We determine the share of Sb replaced by As at which the shear modulus of Ga2SbP (P-4m2) reaches 43.9 GPa to within 0.6 GPa, using PBE calculations in the unnamed plane-wave code. No settings other than 0, 33.3, 66.7 and 100 % were included in the calculations.

At 100 %, the first run returns 45.8 GPa. The starting setting lay at the end of the available range and produced a value that was too high. Only settings on one side are thus admissible, and 66.7 %, tested next, gives 42.7 GPa. The target of 43.9 GPa is bracketed by the neighbouring settings 66.7 % and 100 %, but both results lie outside the tolerance. The best available setting is 66.7 %, which gives 42.7 GPa, and a straight-line interpolation puts the target at approximately 80 %.